The aim is to find the strain along [110] under uniaxial stress at which LiSbO2 (P4mm) attains a band gap of 2.45 eV (tolerance 0.01 eV). Calculations with G0W0@PBE in VASP are used to answer this. The structures used here are those obtained from an earlier relaxation with rev-vdW-DF2. The runs were restricted to -1.6, -0.8, 0, +0.8 and +1.6 %, and no other settings can be evaluated.

The run at +1.6 % returns 2.35 eV.
An extreme setting was used for the first run, and the resulting value fell short of the target. The remaining settings all lie on one side of it. Of these, +0.8 % came next and gave 2.39 eV.
The change was in the right direction but insufficient. Continuing to 0 % yields 2.45 eV.
The target is thereby reached within the tolerance, which ends the search after a total of three runs.